K2TaSbO6 (P4/mmm): finding the strain along [110] under uniaxial stress that gives the wanted minimum direct gap

We calculate the minimum direct gap of K2TaSbO6 (P4/mmm) with rSCAN in VASP at several values of the strain along [110] under uniaxial stress, and stop when it reaches 1.67 eV within 0.02 eV. Before these calculations, r2SCAN relaxes all crystal structures. We restrict the search to 0, +1, +2 and +3 %, since the setup allows runs at these settings only.

At +1 %, the first calculation yields 1.93 eV.

We are above the target, but one result cannot show the direction. A second run at +2 % gives 1.81 eV.

A straight line through the last two runs reaches the target at about +3.2 %. The nearest available setting is +3 %, and it gives 1.68 eV.

The result matches 1.67 eV within the tolerance, and the search stops after three runs.